Search among 12 crystals that contain silicon for a Debye temperature of 688 K, tolerance 20 K. Method: PBEsol in the unnamed code, one candidate per run. For every candidate, the mean atomic mass is known in advance. It is given below.

| candidate | mean atomic mass (u) |
|---|---|
| SiGeSn2O8 (C2) | 38.8 |
| Pd5PtSi3 (Amm2) | 90.2 |
| SiGeN2O (P2_1) | 28.9 |
| Si4C (C2/m) | 24.9 |
| HfTi2WSi4 (Pmm2) | 71.3 |
| AlAgSiTe3Se (P1) | 89.2 |
| Si7GeC8 (P3m1) | 22.8 |
| Zn4SiGeO8 (I-4) | 35.0 |
| ZrTa3Si2 (Fmm2) | 115.0 |
| Ca6SiGeN2 (Fm-3m) | 36.9 |
| TiCo2Si2 (I4/mmm) | 44.4 |
| Cd2Si (antifluorite) | 84.3 |

In earlier results for crystals that contain silicon, mean atomic mass and Debye temperature mostly move in opposite directions. A higher mean atomic mass points to a lower Debye temperature. The next candidate is picked on that basis. Ca6SiGeN2 is calculated first and gives 451 K. Too low, so we look for a lower mean atomic mass. Si7GeC8 has 22.8 u. It gives 1059 K. The last two results, on a straight line, point to a mean atomic mass of about 31.4 u. SiGeN2O (28.9 u) is nearest and gives 626 K. By a straight line through the last two results, the target lies near 28.0 u in mean atomic mass. Si4C is closest at 24.9 u. It gives 686 K. The target was 688 K. This crystal meets it, so the search stops.